We ask at which biaxial strain in the (010) plane the mean nearest-neighbour distance of Li2HfMoO6 (C2) reaches 1.947 Å, within 0.002 Å, and answer this with calculations using PET-OMAD-S in UPET. We restrict the runs to -2.4, -1.6, -0.8 and 0 %, and no intermediate settings are computed.

Starting at 0 %, we find 1.959 Å. The value so far is too high. Since stretching a crystal usually moves its atoms apart, the search moves to -1.6 %, which gives 1.941 Å.

Drawing a straight line through the two latest results puts the target near -1.07 %. At -0.8 %, the closest setting on offer, the result is 1.951 Å. The search ends without a match. Settings -1.6 % and -0.8 % bracket the target of 1.947 Å, yet both miss it by more than the tolerance. The nearer result belongs to -0.8 %, at 1.951 Å, and a straight line through the two results crosses the target at about -1.12 %.

All of these runs appear in the following table, in the order in which they were carried out.

| strain (%) | mean nearest-neighbour distance (Å) |
|---|---|
| 0 | 1.959 |
| -1.6 | 1.941 |
| -0.8 | 1.951 |